## Which of the crystals of space group I4mm has the required formation energy

In this exercise, the formation energy of 13 crystals of space group I4mm is calculated candidate by candidate with rVV10 in VASP, until one is found at -2.0176 eV/atom within 0.0800 eV/atom.

Earlier calculations provide the mean nearest-neighbour distance for every candidate. These values are collected below.

| candidate | mean nearest-neighbour distance (Å) |
|---|---|
| Ga4BiSb3 | 2.88 |
| CdNiSb3 | 2.73 |
| WSiGe | 2.67 |
| HfNiPbO4 | 2.02 |
| Al4BiSb3 | 2.82 |
| CdPdSb3 | 2.91 |
| HfPtPbO4 | 2.04 |
| In4BiSb3 | 3.09 |
| CdPtSb3 | 2.86 |
| CdAuSb3 | 2.90 |
| CdAgSb3 | 2.95 |
| MoSiGe | 2.66 |
| HfPdPbO4 | 2.05 |

The choice is guided by a tendency seen in earlier results for crystals of space group I4mm: a larger mean nearest-neighbour distance mostly goes with a higher formation energy.

1. Starting with MoSiGe, we obtain -0.1551 eV/atom.
2. Since the value is too high, the next candidate should have a smaller mean nearest-neighbour distance. We choose HfNiPbO4 (2.02 Å), which gives -2.0010 eV/atom.

This crystal is therefore the one sought, and the search ends here.